Suppose we need the band gap of BaLiLaTeO6 (F-43m) to be 5.91 eV, within 0.01 eV. Calculations with HSE06@PBE in GPAW 26.7.0 tell us which pressure achieves this. Before these calculations, all structures were relaxed with r2SCAN. Calculations are available only at the following settings: 0, 4, 8 and 16 GPa.

We begin at 4 GPa and obtain 5.75 eV. Since the result is too low and one point says nothing about the trend, we add a run at 16 GPa. It gives 5.91 eV. That is close enough to the target of 5.91 eV, and the search stops.